The task: find the biaxial strain in the (001) plane at which HfO2 (Pbca) has a density of 9.886 g/cm³, within 0.020 g/cm³. We use PBE in VASP for each run. The calculations can be done at 0, +0.8, +1.6 and +2.4 %. No other settings are available.

The first run, at 0 %, gives 9.985 g/cm³. The last value was too high. Since stretching a crystal usually lowers its density, the right move is toward +1.6 %. The result there is 9.777 g/cm³.

The linear estimate from the last two runs is about +0.76 %. The nearest setting is +0.8 %. There we get 9.880 g/cm³. The search ends here, after three runs, since this result meets the target within the tolerance.